# The band gap of crystals of four elements and the search for a match

Calculations with r2SCAN0, run in VASP, are used here to find which of 12 crystals of four elements has a band gap of 2.153 eV, within a tolerance of 0.100 eV, testing one candidate at a time. These calculations start from structures that had already been relaxed, using PBE+D3(BJ) rather than the method applied here.

To guide the choice, the table below gives the mean atomic mass of each candidate, which is known in advance.

```
candidate    structure  mean atomic mass (u)
WMoSe2S2          P3m1                  83.6
HfSnSeS3          P3m1                  78.7
Al2Sb4As3P3       P3m1                  71.6
BiSbTe2Se          R3m                 133.0
ZnCdAsI            R3m                  94.9
InCuP2Se6        P-31c                  71.4
AsPTe2Se           R3m                  88.0
MgAl2SiO6        P-3m1                  20.2
SbAsTe2Se       P2_1/m                 106.2
BiSbTe2Se           Cm                 133.0
Hf2TiSe3S3        P3m1                  82.0
Ga3InSeS3         P3m1                  62.4
```

Earlier results for crystals of four elements show that those with a higher mean atomic mass mostly have a smaller band gap. This trend guides the choice among the candidates. Starting with Hf2TiSe3S3, we find a band gap of 1.627 eV. To bring the value up toward the target, we take InCuP2Se6, with a lower mean atomic mass of 71.4 u. Its result is 2.127 eV. The calculation for InCuP2Se6 gives 2.127 eV, close enough to 2.153 eV, and the search ends after two runs.